The search covers 13 crystals that contain tungsten. The goal is a formation energy of −2.14 eV/atom within 0.08 eV/atom, calculated for each candidate in turn with PBE in GPAW.

The table gives the mean atomic mass, already known, for every candidate.

```
candidate   structure  mean atomic mass (u)
TaNbW2           C2/m                160.38
NiPtW2           Pmmm                155.36
TaW3O8           Cmmm                 71.71
W2MoSi4Ge2         C2                 80.14
WMoS6            P4mm                 59.02
VCrW2N4          P2/m                 65.83
W3MoO12          Pmm2                 52.47
HfWSi4           Amm2                 79.11
Ti2TaCo8W         R3m                 77.67
ZnW6SiS6          P-6                 99.20
NbW2Si6          Fmmm                 69.90
TiTaW2         P4/mmm                149.12
Zr2WC3         I4/mmm                 67.05
```

The choice follows a trend from earlier results for crystals that contain tungsten. Where the mean atomic mass is higher, the formation energy is mostly higher as well. VCrW2N4 comes first, with a formation energy of −0.46 eV/atom. The result lies above the target. You move to a lower mean atomic mass and pick W3MoO12 (52.47 u), which yields −2.09 eV/atom. That matches the target of −2.14 eV/atom, and the search ends after two runs.